Which of 8 crystals of space group Pm-3m has a minimum direct gap of 6.36 eV, within 0.20 eV? I calculate the minimum direct gap with HSE06@PBE in GPAW, one candidate at a time. All calculations start from structures relaxed with another method, PBEsol.

The following table gives the known mean atomic mass of every candidate.

```
candidate,mean atomic mass (u)
K3AuO,66.05
GaAl3N4,25.84
Mg3PH3,15.27
Li3OF,11.16
Mg3AsH3,21.55
Mg3SbH3,28.24
SrCd3F8,48.07
Ca3SbN,51.20
```

For crystals of space group Pm-3m, a higher mean atomic mass has mostly gone with a smaller minimum direct gap in earlier results, and this guides my choice.

1. For Mg3AsH3, the first candidate, I get a minimum direct gap of 3.15 eV.
2. Since the value is too low, I move to Li3OF, whose mean atomic mass is lower at 11.16 u. The result is 7.34 eV.
3. I draw a straight line through the last two points and read off a mean atomic mass of about 13.59 u. Among those left, Mg3PH3 (15.27 u) is nearest, and I get 3.51 eV.

After three runs, I have not found the crystal I am looking for. The results so far and the rule that guided the search put its mean atomic mass between 11.16 u and 15.27 u, but none of the candidates I have not yet tried falls in that range. The closest result was for Li3OF, at 7.34 eV.